Our candidates are 12 crystals that contain hafnium. The goal is a band gap of 2.06 eV, within 0.20 eV. Each calculation uses LDA in PySCF and covers one crystal. The crystal structures were relaxed beforehand with a different method, PBE.

The mean atomic mass is already known for every candidate. Here it is:

| candidate | mean atomic mass (u) |
|---|---|
| BaSrHf2O6 (Fm-3m) | 67.79 |
| BaSrHf2O6 (I-42m) | 67.79 |
| ZrHf2TiO8 (P-42m) | 52.01 |
| SrHfO3 (cubic perovskite) | 62.82 |
| HfTa6NbSi8 (Amm2) | 98.86 |
| BaSrHf2O6 (P4/nbm) | 67.79 |
| HfPbO3 (cubic perovskite) | 86.74 |
| BaSrHfTiO6 (Pmm2) | 54.73 |
| HfO2 (Pca2_1) | 70.16 |
| HfTiPb2O6 (P4/mmm) | 73.68 |
| Li8HfO6 (R-3) | 22.00 |
| HfIr3 (Cu3Au type) | 188.79 |

Earlier results for crystals that contain hafnium link the two properties the opposite way: a higher mean atomic mass mostly comes with a smaller band gap. This holds for crystals that contain hafnium, and we use it to guide the choice.

1. First candidate: SrHfO3. Its band gap is 3.73 eV.
2. The result is too high. We move to a higher mean atomic mass and take HfTa6NbSi8 (98.86 u). It gives 0.00 eV.
3. A linear estimate through the last two points gives a mean atomic mass of about 78.96 u. Among the remaining crystals, HfTiPb2O6 is nearest (73.68 u). We get 2.07 eV.

This is the crystal we were looking for.